We screen 10 crystals of space group R3m for a minimum optical phonon frequency of 16.06 cm⁻¹, with a tolerance of 2.00 cm⁻¹. Each calculation uses PBE in SIESTA and treats a single candidate.

Known values of the volume per atom, from earlier calculations, are listed for each candidate in the table.

```
candidate   volume per atom (Å³)
MgTiNi2Bi2                 19.79
GaInAsP                    25.42
NaAuBrCl                   31.04
CdNiSe2                    24.82
HgCdSe2                    30.89
BaSrIN                     29.93
InBN2                      10.91
GaInP2                     24.07
InBSb2                     27.34
MgCdSe2                    28.73
```

Earlier results for crystals of space group R3m show that a larger volume per atom mostly goes with a lower minimum optical phonon frequency. This trend guides the choice of candidates. CdNiSe2 is calculated first. The result is 38.39 cm⁻¹. This exceeds the target. The next candidate has a larger volume per atom. We choose MgCdSe2, with 28.73 Å³, which yields 46.66 cm⁻¹. MgCdSe2 departs from the expected trend. Its result lies further from the target. Other factors besides the volume per atom must matter. Since the value is above the target, we try HgCdSe2, with a larger volume per atom of 30.89 Å³. This gives 26.92 cm⁻¹. Since the value is above the target, we try NaAuBrCl, with a larger volume per atom of 31.04 Å³. This gives 15.23 cm⁻¹. The target, 16.06 cm⁻¹, is thus met by this crystal. In total the search took four runs.